The task is to find, among 11 crystals that contain bismuth, one with a minimum direct gap of 3.51 eV within 0.06 eV. Each candidate is calculated in turn with PBE0@PBE in GPAW 26.7.0. The crystal structures were relaxed beforehand with another method, PBEsol.

Each candidate's mean atomic mass is listed here:

```
candidate   structure  mean atomic mass (u)
Ca2NbBiO6        Pmm2                 47.80
SrBiIO2          Cmcm                 91.10
GaInBi2O6       P-6m2                 69.85
YBi2ClO4       P4/mmm                 75.79
BaNaZrBiO6      F-43m                 55.65
InBiO3            R32                 74.36
SrMg2Bi2        P-3m1                110.84
LaBi2ClO4      P4/mmm                 82.04
Bi2SeCl2O       P-4m2                 97.31
InBiS3            R3c                 84.00
BaSrBi4O12       P2/m                 69.60
```

To choose the next candidate, use the trend seen earlier for crystals that contain bismuth: those with a higher mean atomic mass mostly have a smaller minimum direct gap.

For Ca2NbBiO6, the first candidate, the calculation gives 3.85 eV. The result lies above the target, so BaNaZrBiO6, whose mean atomic mass is higher at 55.65 u, is tried. It gives 3.84 eV. That is too high, so a crystal with a higher mean atomic mass comes next: BaSrBi4O12, with a mean atomic mass of 69.60 u. It gives 3.53 eV. Here the crystal meets the target of 3.51 eV, and no further candidates need checking.